## Tuning the mean nearest-neighbour distance of ZrSO (P4/nmm) through the biaxial strain in the (001) plane

We searched for the biaxial strain in the (001) plane that gave ZrSO (P4/nmm) a mean nearest-neighbour distance of 2.397 Å, within 0.001 Å. The calculations used SevenNet-l3i5 in SevenNet. We could run the calculations at -1, 0, +1 and +2 % and at no other settings.

At 0 %, the first run gave 2.390 Å. The value lay below the target. One run could not tell us which way to move. At -1 %, we got 2.397 Å. That fell within the tolerance. No further run was needed.